### Finding a crystal with a given formation energy among crystals of space group I-42d

In this example we search among 12 crystals of space group I-42d. The goal is a formation energy of -0.500 eV/atom, within 0.030 eV/atom. We run SevenNet-0 calculations in SevenNet, one candidate after another. The table below lists the mean atomic mass of every candidate. These values are already known.

```
candidate,mean atomic mass (u)
MgGeN2,31.2
MgGeP2,39.7
Si2PbN4,45.6
MgGeAs2,61.7
ZnSiBi2,127.9
MgSnAs2,73.2
LiGaS2,35.2
GaAgSe2,83.9
SiSn3,96.1
ZnSiP2,38.9
TlCuSe2,106.5
CuInS2,60.6
```

We can use earlier results for crystals of space group I-42d. In these, a higher mean atomic mass usually comes with a higher formation energy. So the mean atomic mass helps us choose.

1. The search starts at ZnSiBi2. There the formation energy is 0.311 eV/atom.
2. The result is above what we want. We turn to CuInS2, which has a lower mean atomic mass of 60.6 u. Its calculation gives -0.494 eV/atom.

That is a match. The crystal meets the target of -0.500 eV/atom, and the search ends after two runs.